At which thickness of a hydrogen-capped film with (110) faces does the ionisation energy of SiGe (zinc blende) reach 4.644 eV, within 0.010 eV? Calculations with r2SCAN in VASP 6.6.1 answer this. Geometries were taken from a prior relaxation with PBEsol. Runs are available only at 5.9, 7.9, 9.8 and 11.8 Å.

The search starts at 11.8 Å, which gives 4.606 eV. Run one, at the end of the available range, fell short of the target. This left settings on a single side only. The next choice was 9.8 Å, with a result of 4.643 eV. The value is close enough to the target, so no further run is needed. The search took two runs.